### Selecting one of the crystals that contain oxygen by its longitudinal speed of sound

Out of 10 crystals that contain oxygen, I want one whose longitudinal speed of sound comes to 3.770 km/s within 0.200 km/s. The calculations use HSE06 in the unnamed plane-wave code, and I do them for one candidate at a time. From earlier calculations I already have the mean nearest-neighbour distance of every candidate. They are listed here.

| candidate | mean nearest-neighbour distance (Å) |
|---|---|
| KBaV2O6 (Fm-3m) | 2.0760 |
| LuSiO (R-3m) | 2.2644 |
| BaO (NiAs type) | 2.7360 |
| SrMnSO6 (P312) | 1.7754 |
| Ba2ZrPdO6 (Fm-3m) | 2.1835 |
| SrO (NiAs type) | 2.5667 |
| CaHgO2 (R-3m) | 2.0613 |
| Y2TaP3O (Immm) | 2.3988 |
| CO2 (I-42d) | 1.3828 |
| BaSr3Sb2O (I4mm) | 2.9142 |

Earlier results for crystals that contain oxygen show that those with a larger mean nearest-neighbour distance mostly have a lower longitudinal speed of sound. This relation guides the choice among the candidates.

For Y2TaP3O, the first candidate, I get 5.921 km/s.

Since the result is above the target, I picked a crystal with a larger mean nearest-neighbour distance: BaSr3Sb2O, at 2.9142 Å. It gives 3.889 km/s.

That matches the target of 3.770 km/s, and the search ends after two runs.